Screening of crystals that contain calcium for a given elastic constant C33

Among 10 crystals that contain calcium, we searched for one with an elastic constant C33 of 181.3 GPa to within 8.0 GPa. Each candidate was calculated in turn with SevenNet-0 as implemented in SevenNet.

Previous calculations give the volume per atom of all candidates. They are summarised in the table that follows.

\begin{tabular}{lrr}
\hline
candidate & structure & volume per atom (Å³) \\
\hline
CaTiS3 & P4mm & 23.83 \\
SrCaTi2O6 & P4/mmm & 12.02 \\
SrCaCo2O4 & I4/mmm & 13.10 \\
Ca2VNiO6 & P4/mmm & 11.11 \\
Ca2PdCl2O2 & I4/mmm & 17.41 \\
BaCaSn2O6 & P4/mmm & 14.05 \\
CaAl2SnO6 & R-3 & 12.72 \\
BaCaV2O6 & P4/mmm & 12.12 \\
SrCaNF & R3m & 17.70 \\
Ca2ZnO3 & P-6m2 & 15.14 \\
\hline
\end{tabular}

The search is guided by a trend seen in earlier results for crystals that contain calcium. In these, a larger volume per atom is mostly accompanied by a lower elastic constant C33.

SrCaTi2O6 was calculated first and gave an elastic constant C33 of 312.0 GPa.

The last result exceeded the target. We therefore moved to a larger volume per atom and calculated SrCaNF (17.70 Å³), obtaining 93.4 GPa.

A linear estimate from the last two results places the target near a volume per atom of 15.42 Å³. The closest remaining candidate is Ca2ZnO3 (15.14 Å³), which gave 176.0 GPa.

It is therefore the crystal that was looked for. The search required three runs.